# Search for a given band gap among crystals of space group I-4

The question addressed here is which of 13 crystals of space group I-4 has a band gap of 2.7 eV, within 0.1 eV. The band gap is calculated for one candidate at a time with LDA in Quantum ESPRESSO.

For each candidate the volume per atom is known from prior calculations, as set out below.

| candidate | volume per atom (Å³) |
|---|---|
| Mg2SiGeAs4 | 23.39 |
| AlInAg2Te4 | 30.56 |
| SiGe5N8 | 10.77 |
| In5As4P | 26.82 |
| AlInHgSe4 | 25.98 |
| SiGeSn2O8 | 9.81 |
| In2CdSe4 | 26.86 |
| HfTiGe2O8 | 9.58 |
| AlCu2BSe4 | 18.32 |
| Ga2CdSe4 | 24.19 |
| Sc2CdSe4 | 27.14 |
| ZrSi5N8 | 10.32 |
| Al2HgS4 | 21.33 |

In crystals of space group I-4, a larger volume per atom has usually been associated with a smaller band gap. This observation, limited to crystals of space group I-4, guides the order in which candidates are examined. The first calculation concerns AlCu2BSe4 and yields a band gap of 1.5 eV. The value lies below the target. The next candidate is therefore HfTiGe2O8, with a smaller volume per atom of 9.58 Å³, and its calculation yields 2.7 eV. This crystal is therefore the one sought, and the search concludes.